# Matching a wanted surface energy within films that contain lanthanum

This part records a search among 12 films that contain lanthanum for a surface energy of 1.59 J/m², within 0.04 J/m². Each candidate was calculated on its own with PET-MAD-S 1.6 in UPET. Each candidate's mean nearest-neighbour distance is known from earlier calculations and is given in the following table.

| candidate | crystal structure | film | mean nearest-neighbour distance (Å) |
|---|---|---|---|
| LaAl3Ag(100) | I4mm | 6.6 Å | 2.711 |
| Ac3La(111) | Cu3Au type | 9.4 Å | 3.829 |
| LaRu2P2(101) | I4/mmm | 7.6 Å | 2.458 |
| Ba2LaNbO6(010) | C2/m | 6.1 Å | 2.128 |
| La3ScIn2(10-10) | P-3m1 | 19.2 Å | 3.217 |
| La2Au2SnAs(11-20) | P-6m2 | 4.7 Å | 2.826 |
| LaCuSO(11-20) | P-6m2 | 4.0 Å | 2.149 |
| LaB5C(110) | P4mm | 11.8 Å | 1.817 |
| LaAlO3(11-20) | R-3c | 10.8 Å | 1.970 |
| LaIrSi3(100) | I4mm | 6.4 Å | 2.528 |
| LaMgHg2(110) | Heusler | 5.3 Å | 3.144 |
| KLaTiO4(100) | P4/nmm | 9.5 Å | 2.105 |

In my earlier results for films that contain lanthanum, those with a larger mean nearest-neighbour distance mostly have a lower surface energy. I used this to guide the choice, but only within films that contain lanthanum.

First I calculated Ba2LaNbO6(010) and got 1.02 J/m².

Too low. I picked LaB5C(110) next, with a smaller mean nearest-neighbour distance of 1.817 Å, and obtained 2.07 J/m².

From a linear estimate through the last two results, the target lies near a mean nearest-neighbour distance of 1.959 Å. The closest remaining candidate is LaAlO3(11-20), at 1.970 Å. It gave 1.61 J/m².

This crystal is the one I was looking for, so the search ends here.